## Tuning the density of Nb6PdPt (P4/mmm) by biaxial strain in the (110) plane

Target: density of Nb6PdPt (P4/mmm) equal to 10.262 g/cm³, tolerance 0.010 g/cm³. Variable: biaxial strain in the (110) plane. Method: PBE. Program: VASP 6.6.1. Runs are available only at the following settings: -1, -0.5, 0, +0.5 and +1 %.

The first run is made at −0.5 % and gives 10.356 g/cm³. The current result is too high. It is known that stretching a crystal usually lowers its density. Accordingly, 0 % is chosen next. Result: 10.308 g/cm³. Assuming a linear dependence between the last two runs gives +0.48 %. The closest setting available, +0.5 %, yields 10.258 g/cm³. This meets the target within the tolerance, which concludes the search.